Determination of the share of Zr replaced by Ti at which ZrC (rock salt) reaches a specified transverse speed of sound

The question addressed here is what share of Zr replaced by Ti gives ZrC (rock salt) a transverse speed of sound of 4.6 km/s, within 0.1 km/s. It is answered by a sequence of PET-OMAD-S calculations in UPET. Calculations are available only at the following settings: 0, 25, 50, 75 and 100 %.

Starting at 100 %, the value obtained is 5.6 km/s. At the extreme setting used first, the value was too high. This leaves only the settings on one side to be tried. The run at 50 % gives 4.9 km/s. A straight line through the last two runs reaches the target at about 29 %. The nearest available setting is 25 %, which gives 4.8 km/s. Since the value approached the target without reaching it, the next setting, 0 %, lies further in the same direction. The result is 4.6 km/s. The target is thus met at 0 %, with a value of 4.6 km/s. The search took four runs.